At which biaxial strain in the (100) plane does the density of YSc4Al2N7 (I4mm) reach 4.484 g/cm³, within 0.007 g/cm³? Calculations with SevenNet-l3i5 in SevenNet answer this. Only the settings -2.4, -1.6, -0.8 and 0 % are available for calculation.

We start at 0 % and obtain 4.388 g/cm³. The current value is too low. It is known that stretching a crystal usually lowers its density, so the search shifts to -1.6 % and finds 4.482 g/cm³. That meets the target of 4.484 g/cm³ within the tolerance, so no further runs are needed.